Find the biaxial strain in the (001) plane for which the density of Ba2PdO3 (Immm) equals 6.886 g/cm³, within 0.020 g/cm³. The calculations use PBEsol and run in GPAW 26.7.0. The runs can be done at -1.5, 0, +1.5 and +3 %. No other settings are possible.

Start with +1.5 %. The calculation returns 6.745 g/cm³.

We have a value that is too low. It is known that stretching a crystal usually lowers its density. This points to 0 % as the next setting. That run gives 6.892 g/cm³. The target of 6.886 g/cm³ is reached within the tolerance. The search ends after two runs.